We look among 9 crystals of space group C2/m for one with a Young's modulus of 75 GPa, within 10 GPa. Each candidate is calculated separately with PBEsol in VASP.

The table below lists the volume per atom for each candidate, taken from earlier calculations.

\begin{tabular}{lr}
\hline
candidate & volume per atom (Å³) \\
\hline
YScInN3 & 12.73 \\
K4AgAuAs2 & 28.81 \\
K4AgAuSb2 & 32.88 \\
LaGa2Ag3O6 & 13.81 \\
Al4GeO8 & 9.97 \\
K4AgAuP2 & 27.23 \\
Pb4TeSe2S & 28.86 \\
BaSrCd4As4 & 25.96 \\
Ti5VC6 & 9.68 \\
\hline
\end{tabular}

In earlier work on crystals of space group C2/m, crystals with a larger volume per atom mostly had a lower Young's modulus. We rely on this trend, within crystals of space group C2/m, to pick the next candidate.

1. Our first candidate, Al4GeO8, gives 253 GPa.
2. The value exceeds the target. Next is BaSrCd4As4, with a larger volume per atom, namely 25.96 Å³. The calculation gives 74 GPa.

So this is the crystal we were looking for.